## Search over biaxial strain in the (100) plane for a target mean nearest-neighbour distance of Sr2VO4 (I4/mmm)

The aim was to find the biaxial strain in the (100) plane that brings the mean nearest-neighbour distance of Sr2VO4 (I4/mmm) to 2.092 Å, within 0.001 Å. I calculated it with r2SCAN in VASP. I can only run the calculation at the following settings: -1.5, -1, -0.5 and 0 %.

A first calculation at 0 % gives 2.100 Å.
The current value is too high. From physics, stretching a crystal usually moves its atoms apart. The next setting is therefore -0.5 %, and there the value is 2.092 Å.
This is within the tolerance, so I ended the search here.